In this exercise, the maximum gap near the Fermi level of 14 zinc-doped crystals is calculated one at a time with HSE06 in the unnamed plane-wave code until one comes within 0.200 eV of 1.359 eV.

Before starting, look at the distance to the site's neighbours of the candidates, which earlier calculations provide:

| candidate | crystal structure | defect | mean distance to neighbours (Å) |
|---|---|---|---|
| SiN2 | Pa-3 | Zn-doped, cell of 48 atoms | 2.0014 |
| Cu2HgSiTe4 | I-42m | Zn-doped, cell of 40 atoms | 2.7032 |
| BaSi2 | Pnma | Zn-doped, cell of 48 atoms | 2.7501 |
| MgAl2O4 | Cmcm | Zn-doped, cell of 70 atoms | 2.0479 |
| GaCuTe2 | I-42d | Zn-doped, cell of 32 atoms | 2.6438 |
| MgB4 | Pnma | Zn-doped, cell of 40 atoms | 2.0320 |
| CdGeAs2 | I-42d | Zn-doped, cell of 40 atoms | 2.5156 |
| Ag2HgSiTe2Se2 | C2 | Zn-doped, cell of 32 atoms | 2.6556 |
| Mg2AlAgS4 | I-42m | Zn-doped, cell of 40 atoms | 2.3707 |
| LiO | P6_3/mmc | Zn-doped, cell of 72 atoms | 2.1318 |
| SiO2 | P4_12_12 | Zn-doped, cell of 24 atoms | 1.8873 |
| BP | wurtzite | Zn-doped, cell of 72 atoms | 2.1870 |
| Ba2In2O5 | Ima2 | Zn-doped, cell of 36 atoms | 2.1928 |
| YGaO3 | P6_3cm | Zn-doped, cell of 30 atoms | 2.0298 |

For zinc-doped crystals, the distance to the site's neighbours and the maximum gap near the Fermi level mostly move in opposite directions in earlier results, with a larger distance to the site's neighbours going with a smaller maximum gap near the Fermi level. The choice below follows this.

1. As a first candidate, Zn-doped MgAl2O4 gives 5.636 eV.
2. That is too high, so the next candidate should have a larger distance to the site's neighbours: Zn-doped BaSi2, with 2.7501 Å. It gives 1.010 eV.
3. Next, a linear estimate from the last two results gives a distance to the site's neighbours of about 2.6971 Å, so Zn-doped Cu2HgSiTe4 (2.7032 Å) is calculated. It gives 0.964 eV.
4. The result for Zn-doped Cu2HgSiTe4 moved away from the target, against the rule of thumb, so distance to the site's neighbours is not all that counts. The search goes on. With the value below the target, Zn-doped GaCuTe2 is chosen for its smaller distance to the site's neighbours of 2.6438 Å. It yields 1.324 eV.

The search among the candidates therefore ends with this crystal, whose result lies within the tolerance.